Screening of crystals that contain gallium for a target Fermi velocity

Target: a Fermi velocity of 5.4 ×10⁵ m/s, within 0.3 ×10⁵ m/s. Candidates: 13 crystals that contain gallium. Method: PBE+D3 in CP2K 2026.2, one candidate per run.

For all candidates the mean atomic mass is available in advance:

```
candidate     structure  mean atomic mass (u)
GaN             WC type                  41.9
Ga2Au      antifluorite                 112.1
AlGaC      half-Heusler                  36.2
AlGaSbN             R3m                  58.1
Li3Ga             Fm-3m                  22.6
GaAlSb2          P4/mmm                  85.1
AlGaSbN            Pmm2                  58.1
GaAlP2           P4/mmm                  39.7
CaGa2            P6/mmm                  59.8
GaGeSn2              Cm                  94.9
GaAlAs2          P4/mmm                  61.6
GaAg            WC type                  88.8
LiGaAg2         Heusler                  73.1
```

For crystals that contain gallium, earlier results indicate that a higher mean atomic mass mostly goes with a higher Fermi velocity. The next candidate is chosen on this basis. For CaGa2, the first candidate, the calculated Fermi velocity is 6.9 ×10⁵ m/s. Since the value is above the target, GaN is chosen next for its lower mean atomic mass of 41.9 u. It yields 4.9 ×10⁵ m/s. Since the value is below the target, AlGaSbN (R3m) is chosen next for its higher mean atomic mass of 58.1 u. It yields 5.3 ×10⁵ m/s. This crystal is the one sought, and the search ends.